## Finding a target mean nearest-neighbour distance among crystals of space group Pm

Sought here is a crystal among 11 crystals of space group Pm with a mean nearest-neighbour distance of 2.5036 Å, within 0.0200 Å. Values come from PBE in the unnamed plane-wave code, one candidate at a time.

Known values of mean atomic mass for the candidates are as follows.

| candidate | mean atomic mass (u) |
|---|---|
| Al3In3SbAs2P3 | 65.8 |
| Cr3MoO8 | 31.7 |
| ZnSnF6 | 37.3 |
| Mg2ZnCdTe4 | 92.1 |
| ZnCd3Se3S | 83.9 |
| PtIr3Si3Ge | 116.1 |
| NiPt7Si7Ge | 105.8 |
| AlGa2InPN3 | 44.3 |
| Ni3Pd2Ir3Si4 | 89.8 |
| TaCo4Ni3Si4 | 58.8 |
| YGa3N4 | 44.3 |

Guiding the choice is a trend from earlier results for crystals of space group Pm: those with a higher mean atomic mass mostly have a larger mean nearest-neighbour distance.

For TaCo4Ni3Si4, the first candidate, the mean nearest-neighbour distance is 2.3386 Å.

With the value too low, ZnCd3Se3S is tried next for its higher mean atomic mass of 83.9 u. Result: 2.5307 Å.

Since the result exceeds the target, Al3In3SbAs2P3 follows, with a lower mean atomic mass of 65.8 u, and yields 2.5025 Å.

Target reached: Al3In3SbAs2P3 gives 2.5025 Å, close enough to 2.5036 Å, after three runs in all.